# Adjustment of strain along [0001] under uniaxial stress to meet a maximum zone-centre phonon frequency without LO shift specification for CaZn2P2 (P-3m1)

Question: at which strain along [0001] under uniaxial stress does the maximum zone-centre phonon frequency without LO shift of CaZn2P2 (P-3m1) reach 308.91 cm⁻¹, within 0.50 cm⁻¹? Calculations with PBEsol in VASP 6.6.1 are used to answer it. Runs are available only at -3, -2, -1 and 0 %.

At 0 %, the starting point, the result is 298.38 cm⁻¹. The first run used the setting at one end of the range, and its value came out too low. Only settings on one side remain, so -1 % is next. It gives 301.88 cm⁻¹. On a linear estimate the target lies at about -3.0 %. Running at the nearest available setting, -3 %, yields 308.61 cm⁻¹. That is within tolerance of the target, so the search stops here.